### Searching tin-doped crystals for a target change in volume per atom

Target: a change in volume per atom of 1.34 % ± 0.10 %, among 13 tin-doped crystals. Each change in volume per atom is calculated individually with r2SCAN+D3(BJ) in the unnamed code. For each candidate, the distance to the site's neighbours is already known from previous calculations:

```
candidate   crystal structure                      defect  mean distance to neighbours (Å)
KNbO3                    Amm2  Sn-doped, cell of 40 atoms                            2.062
Bi2Sb2Te5S                 Cm  Sn-doped, cell of 30 atoms                            3.084
InS                      Pnnm  Sn-doped, cell of 32 atoms                            2.678
Al6C3N2                  R-3m  Sn-doped, cell of 44 atoms                            2.108
AlP                 NiAs type  Sn-doped, cell of 72 atoms                            2.609
Bi3Te2S                 P-3m1  Sn-doped, cell of 36 atoms                            3.122
BaSi2                  P4_332  Sn-doped, cell of 48 atoms                            2.641
Al8Se5S3                 P3m1  Sn-doped, cell of 48 atoms                            2.632
BaLaAlS4               P2_1/m  Sn-doped, cell of 28 atoms                            2.477
BP                   wurtzite  Sn-doped, cell of 72 atoms                            2.327
AlCuSe2                 I-42d  Sn-doped, cell of 32 atoms                            2.579
BaTiO3                   Amm2  Sn-doped, cell of 40 atoms                            2.067
InPd3                  I4/mmm  Sn-doped, cell of 32 atoms                            2.812
```

For tin-doped crystals, earlier results link a larger distance to the site's neighbours to a smaller change in volume per atom in most cases. This trend guides which candidate is tried next.

1. For Sn-doped Bi2Sb2Te5S, the first candidate, the calculated change in volume per atom is −0.32 %.
2. The value falls short. Sn-doped AlCuSe2, with a smaller distance to the site's neighbours of 2.579 Å, is tried next and gives 1.65 %.
3. A straight line through the two latest results suggests a distance to the site's neighbours of about 2.658 Å. The next run is for Sn-doped BaSi2, at 2.641 Å, and gives 1.31 %.

It is the crystal that was looked for, found after three runs.